## Crystals of four elements: selection by band gap

Among 15 crystals of four elements, a crystal with a band gap of 1.698 eV, to within 0.100 eV, was sought. Candidates were calculated one after another with PBE+D3(BJ), using CP2K. The atomic positions and cell shapes were taken from an earlier relaxation with PBE.

For all candidates, the mean atomic mass was available beforehand. The values are listed below.

```
candidate          mean atomic mass (u)
Mg8Te3SeS4 (P3m1)                 49.03
AlGa3B2P6 (Cm)                    36.97
BaSrAlGa7 (Cm)                    74.00
Al8GaInSb10 (Cm)                  80.90
Al4Ga4AsN7 (Pm)                   34.99
Rb2La2Sb2O (Imm2)                101.18
Lu4Al3GaO12 (R3)                  52.13
Mg3AlBS6 (Pmn2_1)                 27.55
CdCuSn2O4 (Amm2)                  59.67
SiGeN2O (P2_1)                    28.95
AlGa3Sb2N2 (Pmm2)                 63.46
Ga2Tl2SeS3 (Pm)                   90.42
Al8GaInP10 (Cm)                   35.51
Al2GaInN4 (Cm)                    36.82
In8Sb4As3P (P3m1)                103.83
```

Earlier results for crystals of four elements showed that those with a higher mean atomic mass mostly had a smaller band gap, and this guided the choice of candidates.

1. The first calculation, for Rb2La2Sb2O, yielded 0.000 eV.
2. Being too low, the result led to the choice of AlGa3Sb2N2, a crystal with a lower mean atomic mass of 63.46 u, which yielded 0.000 eV.
3. The value lay below the target, so the search moved to a lower mean atomic mass. For SiGeN2O, with 28.95 u, the calculation gave 3.646 eV.
4. By a linear estimate from the two latest results, the target corresponds to a mean atomic mass of about 47.39 u. The closest remaining candidate, Mg8Te3SeS4 at 49.03 u, yielded 1.642 eV.

The crystal was therefore the one sought, and the search concluded.